# Search for a target effective electron mass among crystals of space group P-3m1 that contain nitrogen

Which of 12 crystals of space group P-3m1 that contain nitrogen has an effective electron mass of 0.10 mₑ, within 0.02 mₑ? To answer this, the effective electron mass is computed for each candidate in turn, with PBEsol in VASP.

The candidates and their band gaps, taken from earlier calculations, are as follows.

| candidate | band gap (eV) |
|---|---|
| Zr2CN4 | 2.02 |
| Lu2InN3 | 1.06 |
| YGa2N3 | 1.09 |
| Hf2N2O | 1.77 |
| Sc2Al3InN6 | 1.12 |
| SrMg2N2 | 1.81 |
| Mg2ZnN2 | 0.75 |
| CaBe2N2 | 1.83 |
| Hf2SeN2 | 0.51 |
| YInN2 | 0.74 |
| GaInN2 | 0.42 |
| Al2InN3 | 2.48 |

Among crystals of space group P-3m1 that contain nitrogen, earlier calculations indicate that those with a larger band gap generally also have a larger effective electron mass, and the selection was made on this basis.

The first calculation, for Hf2SeN2, yields an effective electron mass of 0.41 mₑ. To lower the result, a candidate with a smaller band gap is selected: GaInN2 (0.42 eV), giving 0.08 mₑ. This crystal is therefore the one sought.